Finding the pressure that gives Ti2SiPbO8 (P3m1) the right mean nearest-neighbour distance

The aim here is to find the pressure at which the mean nearest-neighbour distance of Ti2SiPbO8 (P3m1) reaches 1.723 Å, within 0.001 Å. Calculations with r2SCAN in the unnamed code provide the answer. Runs are available at 0, 1, 2, 3 and 4 GPa and at no other settings.

To begin with, a run at 0 GPa gives 1.739 Å.
It is known that pressure usually brings the atoms closer together. Since the value found so far is too high, the search shifts accordingly to 2 GPa, where the result is 1.728 Å.
On a linear estimate, the target lies at about 2.9 GPa. The nearest setting that can be used is 3 GPa, and it gives 1.723 Å.
The result sits close enough to the target to count as a hit, and the search finishes after three runs.